## Screening crystals that contain tungsten by minimum direct gap

The question for this part of the work was which of 10 crystals that contain tungsten reaches a minimum direct gap of 1.984 eV, within 0.040 eV. We answered it with HSE06@PBE calculations in GPAW 26.7.0, one candidate after another. The structures used here were relaxed beforehand with r2SCAN+rVV10. The table below gives the mean atomic mass of each candidate, which was known before the search began.

| candidate | mean atomic mass (u) |
|---|---|
| W2MoO6 (P3m1) | 62.18 |
| W2Mo2TeSe7 (Cm) | 103.33 |
| W2MoTe6 (P3m1) | 136.58 |
| WMo3S8 (Pmm2) | 60.68 |
| WS2 (P6_3/mmc) | 82.65 |
| W2Te3S (Cm) | 130.42 |
| WCl6 (Im-3m) | 56.65 |
| WMoSe4 (P-6m2) | 99.28 |
| W4Te7Se (Pm) | 142.29 |
| WMo3Se8 (Pmm2) | 91.95 |

The selection was guided by the trend seen earlier for crystals that contain tungsten, in which a higher mean atomic mass mostly comes with a smaller minimum direct gap.

For WCl6, the first candidate, the minimum direct gap turned out to be 3.402 eV.

That was higher than wanted, so the search continued with W2Te3S, which has a higher mean atomic mass at 130.42 u. Its result was 1.367 eV.

From a linear estimate based on the last two results we expected the target near a mean atomic mass of 108.05 u, so we took W2Mo2TeSe7, the closest remaining candidate at 103.33 u, and obtained 1.583 eV.

With the value below the target, we moved to WMo3Se8, whose mean atomic mass of 91.95 u is lower, and found 1.585 eV.

As that fell short of the target, W2MoO6 followed, a crystal with a lower mean atomic mass (62.18 u), and it gave 1.976 eV.

This is the crystal that was sought, so the search ended here after five runs.